The question for GaAlN2 (P3m1) is at which biaxial strain in the (0001) plane its minimum direct gap reaches 2.855 eV, within 0.009 eV. We answer it with PBEsol calculations in VASP. It is worth keeping in mind that the runs are limited to a fixed set of settings, namely -2, -1, 0, +1 and +2 %.

We start at 0 % and obtain 2.839 eV. That is too low, and a single run does not show which way to move, so a second run follows at +2 %. It gives 2.595 eV. The last step went the wrong way, so the next run is at -1 %, on the other side. It gives 2.882 eV. At this point the target of 2.855 eV is bracketed by the neighbouring settings -1 % and 0 %, yet both results still miss the tolerance. The closest result belongs to 0 %, namely 2.839 eV. If we join the two results by a straight line, it crosses the target at about -0.4 %.